The task is to find, among 10 crystals of four elements, a crystal with a band gap of 0.441 eV to within 0.090 eV. Each candidate is calculated in turn with revPBE in Elk 10.4.9. The calculations start from structures that had already been relaxed with PBE.

For each candidate, the mean atomic mass is already available, as shown in the following table.

| candidate | structure | mean atomic mass (u) |
|---|---|---|
| In6Ni4CuAu | Immm | 98.68 |
| CsBa2AsCl2 | P-6m2 | 92.23 |
| Al2GaSb2As | P3m1 | 73.69 |
| La2SnPbO6 | R-3 | 69.97 |
| YGaPbO4 | I4mm | 61.40 |
| CoNiAuSn | Pmmm | 108.33 |
| Ca2Ag2SbAs | Pmm2 | 82.10 |
| CsNaTa2O6 | P4/mmm | 61.38 |
| InBSbAs | Pmm2 | 80.58 |
| GaInSbAs | Pmm2 | 95.31 |

Previous results for crystals of four elements suggest that their band gap mostly falls as the mean atomic mass rises, being smaller where the mean atomic mass is higher. This relation guided which candidates were tried.

We begin with YGaPbO4, which gives 1.669 eV.

To bring the result down, we choose a crystal with a higher mean atomic mass, InBSbAs at 80.58 u, which gives 0.000 eV.

A straight line through the last two results puts the target at a mean atomic mass of about 75.51 u. Of the remaining candidates, Al2GaSb2As comes closest (73.69 u), and it gives 0.390 eV.

Since this result lies within the tolerance, the crystal is the one sought, and no further candidates were needed.